The question was at which strain along [110] under uniaxial stress the transverse strain of ScAl3N4 (P-43m) would reach -0.4 %, within 0.1 %. Calculations with PBE in Quantum ESPRESSO were used to answer it. Calculations could be performed at -1.6, -0.8, +0.8 and +1.6 %, and at these settings alone.

The value obtained in the first run, at +0.8 %, was -0.2 %.

So far the result had been too high. It is known that a crystal that is stretched in one direction usually shrinks across it. The search therefore moved to +1.6 %, and this gave -0.5 %. This result met the target of -0.4 % within the tolerance, which ended the search after two runs.